We seek the biaxial strain in the (001) plane for which the calculated mean nearest-neighbour distance of SiGe7 (P-43m) equals 2.409 Å within 0.001 Å. All runs use Tersoff in LAMMPS 22 Jul 2025. For this question, the available settings are -1.5, -1, -0.5 and 0 % only.

We begin at 0 %, which yields 2.425 Å. The current value is too high, and stretching a crystal usually moves its atoms apart. Accordingly, -1 % is chosen next. It gives 2.414 Å. From a linear estimate based on the last two runs, the target should be reached at roughly -1.45 %. The nearest available setting is -1.5 %, so the next run is made there. It gives 2.409 Å. The target is reached within the tolerance after three runs, and the search ends here.